### Selecting a candidate by formation energy from crystals of four elements

Using Quantum ESPRESSO with PBEsol, 13 crystals of four elements are screened one at a time for a formation energy of -1.202 eV/atom, within 0.090 eV/atom.

Known values of mean atomic mass for all candidates are given in the following table.

| candidate | structure | mean atomic mass (u) |
|---|---|---|
| CdAg2GeSe4 | Aem2 | 90 |
| SrCaTi2O6 | Fm-3m | 32 |
| MgCdHgS3 | P3m1 | 72 |
| Mg4TeSeS2 | R3m | 46 |
| InBAsP | P3m1 | 58 |
| GaInSiO4 | C2/m | 40 |
| Ti2MoSi4Ge2 | C222 | 50 |
| ZrHfSn2O6 | R3m | 60 |
| ZnCu2PbSe4 | I-4 | 89 |
| Cs2Cd2Br3Cl3 | R-3m | 84 |
| ZrTiSiGe | Pmmm | 60 |
| LaGaInNi | Cmmm | 96 |
| Zr2TiWSi4 | Pmm2 | 66 |

Earlier results for crystals of four elements show that those with a higher mean atomic mass mostly have a higher formation energy. This guides the choice of candidates.

The first candidate is CdAg2GeSe4, and its formation energy comes out as -0.254 eV/atom. That is too high, so a crystal with a lower mean atomic mass is next: MgCdHgS3, with a mean atomic mass of 72 u. It gives -0.738 eV/atom. A straight line through the last two results puts the target at a mean atomic mass of about 55 u. Of the remaining candidates, InBAsP comes nearest (58 u), and it gives 0.147 eV/atom. InBAsP goes against the rule of thumb, showing that mean atomic mass does not fully determine the result. Further candidates follow. With the result too high, the search moves to SrCaTi2O6, whose mean atomic mass is 32 u, a lower value. It yields -3.239 eV/atom. With the result too low, the search moves to Ti2MoSi4Ge2, whose mean atomic mass is 50 u, a higher value. It yields -0.563 eV/atom. On a linear estimate, the target corresponds to a mean atomic mass of about 46 u. Running Mg4TeSeS2, the closest remaining candidate at 46 u, gives -1.180 eV/atom. That matches the target of -1.202 eV/atom, and the search ends after six runs.